Here the task is to find the pressure that brings the volume per atom of Zr4As4C (I4/mmm) to 24.1 Å³, with a tolerance of 0.1 Å³. The runs are done with PBEsol in VASP. My calculations are limited to the following settings: 0, 1.5, 3 and 6 GPa.

The first run, at 0 GPa, gives 25.8 Å³. The current result is too high. I use the fact that pressure lowers the volume per atom, so 3 GPa is the natural next step. It gives 24.9 Å³.

From a straight line through the two latest points I estimate about 5.7 GPa. So I run at 6 GPa, the nearest setting available, and find 24.1 Å³. That meets the target 24.1 Å³ within the tolerance, and I stop.